Using the biaxial strain in the (001) plane to reach a target mean nearest-neighbour distance for AlGa2N3 (Cm)

Here we want to know what biaxial strain in the (001) plane brings the mean nearest-neighbour distance of AlGa2N3 (Cm) to 1.939 Å, within a tolerance of 0.001 Å. Each step is a calculation with MACE-MPA-0 using MACE. Before you choose, check which settings are available. The calculations exist only for -0.75, 0, +0.75 and +1.5 %.

The first calculation, at −0.75 %, gives 1.922 Å. So far the value is too low. Since stretching a crystal usually moves its atoms apart, the next setting should lie on the side this points to, so we try 0 %. It gives 1.928 Å. A straight line through the last two runs reaches the target at about +1.38 %. The nearest available setting is +1.5 %, which gives 1.939 Å. This result is close enough to the target of 1.939 Å, and the search stops here after three runs.

Here is a summary of all the runs, arranged in the order in which they were performed.

| strain (%) | mean nearest-neighbour distance (Å) |
|---|---|
| −0.75 | 1.922 |
| 0 | 1.928 |
| 1.5 | 1.939 |